I ask which of 11 crystals that contain arsenic has a maximum zone-centre phonon frequency without LO shift of 448 cm⁻¹, within 10 cm⁻¹, and calculate the maximum zone-centre phonon frequency without LO shift one candidate at a time with revPBE+D3(BJ) in CP2K.

For each candidate, earlier calculations provide the volume per atom, which I list below.

```
candidate      structure  volume per atom (Å³)
GePbAs2              R3m                29.078
InAs         zinc blende                28.370
SrSn2As2            R-3m                26.775
Al3In2As3P2         Imm2                23.368
SiPbAs2              R3m                27.320
BAs             wurtzite                13.249
LaAs           rock salt                28.400
Al3As2P             Imm2                21.378
As2Te3              C2/m                26.846
As2Te2S              R3m                23.496
Al2AsP              R-3m                16.239
```

Among crystals that contain arsenic, a larger volume per atom has mostly gone with a lower maximum zone-centre phonon frequency without LO shift in earlier results, and I rely on this to choose among the candidates. For the first candidate, BAs, the calculation gives 727 cm⁻¹. With the result above the target, I move to Al3As2P, whose volume per atom of 21.378 Å³ is larger. The calculation gives 443 cm⁻¹. The value agrees with 448 cm⁻¹ within the tolerance, so this crystal is the answer to the search.